## The strain along the line at right angles to a shortest lattice vector under uniaxial stress needed for a chosen minimum direct gap in WMoSeS3 (single layer)

The question is at which strain along the line at right angles to a shortest lattice vector under uniaxial stress the minimum direct gap of WMoSeS3 (single layer) reaches 1.594 eV, within 0.007 eV. We answer it with PBEsol calculations in FLEUR. Structure relaxation was done first, with r2SCAN, and the values here build on those structures. The settings we can actually compute are -1.6, -0.8, 0, +0.8 and +1.6 %, and no others.

We start at −1.6 % and get 1.726 eV. The first run used an end of the available range and gave a value above the target. Only settings on one side remain, so −0.8 % is run next. It gives 1.696 eV. A linear estimate through the last two runs points to about +1.92 %. We run the nearest setting, +1.6 %, and obtain 1.595 eV. That is within the tolerance, so the search stops here.

Laid out in one table, in the order they were done, the runs look like this:

\begin{tabular}{lr}
\hline
strain (\%) & minimum direct gap (eV) \\
\hline
-1.6 & 1.726 \\
-0.8 & 1.696 \\
1.6 & 1.595 \\
\hline
\end{tabular}